# Selection of crystals that contain gallium by mean nearest-neighbour distance

Among 11 crystals that contain gallium, one is sought whose mean nearest-neighbour distance lies within 0.0300 Å of 2.0292 Å. Candidates are calculated one after the other, using PET-OMat-S in UPET.

The table below gives the known mean atomic mass of every candidate.

```
candidate	structure	mean atomic mass (u)
Ga4SbAs3	P6_3mc	78.18
Al3GaIn2As6	P3m1	69.15
GaInAsN	Cm	68.37
GaIn2BiSb2	Imm2	125.31
AlGa3Sb2As2	Pm	78.69
Hf3ZnGa3Co2	P-6	103.10
NdGa	Cmcm	106.98
AlGa4InAs5P	Cm	68.86
AlGa4As2P3	R3m	54.86
GaIn4Sb5	Cm	113.78
Ga2InN3	C222	49.38
```

Earlier results for crystals that contain gallium show that a higher mean atomic mass mostly goes with a larger mean nearest-neighbour distance. This guides the choice of candidates. The search starts with Hf3ZnGa3Co2. The result is 2.5585 Å. Too high. Ga2InN3 is chosen next for its lower mean atomic mass of 49.38 u. The result is 2.0133 Å. The search ends with this crystal, after two runs. Its result is within the tolerance.